At which share of As replaced by P does the volume per atom of Al2Ga2InAs5 (Cm) come to 22.90 Å³, within 0.10 Å³? We answer this with PBE calculations in Quantum ESPRESSO. Runs are available at 0, 20, 60, 80 and 100 % and at no other setting.

The search begins at 100 %, which gives 21.82 Å³.

With the first run at an end setting already too low, the search continues in the one direction left open. It tries 80 % and obtains 22.39 Å³.

From the last two runs, a linear estimate puts the target at about 62 %. The run at 60 %, the nearest available setting, returns 22.92 Å³.

The setting 60 % gives 22.92 Å³ and so meets the target. We stop after three runs.